Here the goal is a strain normal to the plane of −1.413 % for Zn4Cd4Te7S (Cm), to within 0.300 %, by adjusting the biaxial strain in the (100) plane. I did the calculations with MACE-MPA-0+D3(BJ) in MACE 0.3.16. My runs are limited to -2, -1, +1 and +2 %, with nothing in between.

First I tried −2 %. That gives 2.497 %. So far the value is too high. We know that a crystal that is stretched in a plane usually gets thinner across it, so the next setting I tried was +1 %. It gave −1.298 %. That falls inside the tolerance, and the search took two runs in total.